I looked for the strain along [001] under uniaxial stress at which the density of MnSiN2 (P3m1) reaches 4.65 g/cm³, within 0.01 g/cm³, by calculating it with SevenNet-0+D3(BJ) in SevenNet. Only -4.5, -3, -1.5 and 0 % can be used as settings.

The first run, at 0 %, gives 4.60 g/cm³. At this point the result was too low. It is known that stretching a crystal usually lowers its density, so the next run used -3 % and gave 4.68 g/cm³. A linear estimate from the last two points gives about -1.9 %, so I chose the nearest available setting, -1.5 %. This yields 4.65 g/cm³. The value is within the tolerance, so the search was complete after three runs.